**ZrHfMo2N4 (Pmm2): in-plane stress against biaxial strain in the (001) plane**

Which biaxial strain in the (001) plane brings the in-plane stress of ZrHfMo2N4 (Pmm2) to -6.26 GPa? We accept results within 1.00 GPa. Each run is done with VASP at the r2SCAN level. The list of possible settings is fixed: -2, -1, +1 and +2 %. Runs at other settings are not possible.

Run 1 is at -2 % and gives -13.91 GPa. The last result is too low. The relevant physics is that more stretching needs more tensile stress. -1 % lies on the side this suggests. Its result is -6.75 GPa. The result falls within the tolerance. The search is done, with two runs in total.